We look for the strain along [11-20] under uniaxial stress that brings the volume per atom of Si7Sn3 (R3m) to 24.17 Å³, allowing a deviation of 0.01 Å³. Each run uses PET-OMAD-S in UPET 0.3.1. The available settings are 0, +1, +2 and +3 %, and no other values can be run.

At 0 %, the first calculation gives 23.97 Å³.

The value so far is too low. Since stretching a crystal usually gives it more volume, the next setting to try is +2 %, which gives 24.17 Å³.

This meets the target of 24.17 Å³ within the tolerance, and the search ends.